The goal is a band gap of 0.36 eV, within 0.01 eV, for SrGaGeH (P3m1), and the setting we vary is the share of Ge replaced by Si. All runs use PBEsol in GPAW 26.7.0. The calculations can only be carried out at 0, 33.3, 66.7 and 100 %, so the answer has to come from among these settings.

Starting from 0 %, the result is 0.42 eV.

The first run used the setting at the very end of the range, and its result came out too high. That leaves only the settings on one side of it, so the next run used 33.3 %, which gave 0.36 eV. This meets the tolerance, and the search is finished.